### Target mean nearest-neighbour distance of Ga3InSb4 (P-43m) reached through the biaxial strain in the (111) plane

The aim is a mean nearest-neighbour distance of 2.7199 Å for Ga3InSb4 (P-43m), within 0.0020 Å. The biaxial strain in the (111) plane required is searched for with PBE in GPAW. Calculations are available for -2.25, -1.5, -0.75 and 0 % only.

A first run at -0.75 % gives 2.7080 Å.

The result is too low, and stretching a crystal usually moves its atoms apart. The next setting is therefore 0 %, for which 2.7206 Å is obtained. This result lies within the tolerance, so no further runs are made.